### Screening crystals of space group Im-3m that contain oxygen for volume per atom

This section identifies which of 11 crystals of space group Im-3m that contain oxygen has a volume per atom of 11.2 Å³, within 0.2 Å³. The volume per atom is calculated for one candidate at a time with MACE-MPA-0 in MACE. For each candidate, the mean atomic mass is available in advance:

```
candidate    mean atomic mass (u)
La3ScAl4O12                    38
BaSr3Hf4O12                    65
La3LuAl4O12                    45
LaY3Al4O12                     35
Ba4TiSn3O12                    57
La3YAl4O12                     40
LaAl4Bi3O12                    53
La3Al4BiO12                    46
Ca12SiSn3O4                    46
Ba4Hf3NbO12                    68
Ba4HfNb3O12                    60
```

Earlier calculations on crystals of space group Im-3m that contain oxygen indicate that mean atomic mass and volume per atom mostly rise together: a higher mean atomic mass usually accompanies a larger volume per atom. The candidates are chosen accordingly. Calculated first, La3LuAl4O12 has a volume per atom of 10.8 Å³. The value lies below the target. The search therefore moves to La3Al4BiO12, with a higher mean atomic mass of 46 u, and obtains 11.1 Å³. This crystal is therefore the one sought, and the search ends.